Searching crystals that contain germanium for a given mean nearest-neighbour distance

Target: a mean nearest-neighbour distance of 2.409 Å, within 0.030 Å. Candidates: 13 crystals that contain germanium. Each is calculated in turn with PET-OMAD-S in UPET.

Candidates with their known mean atomic mass:

```
candidate      structure  mean atomic mass (u)
Li3Ge              Fm-3m                  23.4
Sc2GeTe2Se2         Imm2                  82.2
GeSb2Te3Se          Imm2                 111.1
Ge4SnC             I-4m2                  70.2
Ca2TiGeP4            I-4                  40.6
Ge4SnTe2Se3          R3m                  90.1
Ge3C              Pmn2_1                  57.5
TaGeC2            P6_3mc                  69.4
ZrHfTi2Si4Ge4         C2                  64.0
ZrTi2TaSi4Ge4       C222                  64.2
Si3GeC2             Imm2                  30.2
PtGe4Te2Se3          R3m                  97.8
Ti2Pt2SiGe         P-4m2                  97.8
```

In earlier results for crystals that contain germanium, mean atomic mass and mean nearest-neighbour distance mostly rise together. A candidate with a higher mean atomic mass is therefore expected to have a larger mean nearest-neighbour distance.

The first candidate is Si3GeC2, with a mean nearest-neighbour distance of 1.984 Å. The last result is too low. A higher mean atomic mass points to Ge4SnC (70.2 u), which gives 2.307 Å. A linear estimate from the last two results gives a mean atomic mass of about 82.8 u. The closest remaining candidate is Sc2GeTe2Se2, with 82.2 u. It gives 2.694 Å. The search ends here without a match. Going by the results so far and the search rule, the wanted crystal should have a mean atomic mass between 70.2 u and 82.2 u. None of the untried candidates falls in that range. The closest result was that of Ge4SnC, at 2.307 Å.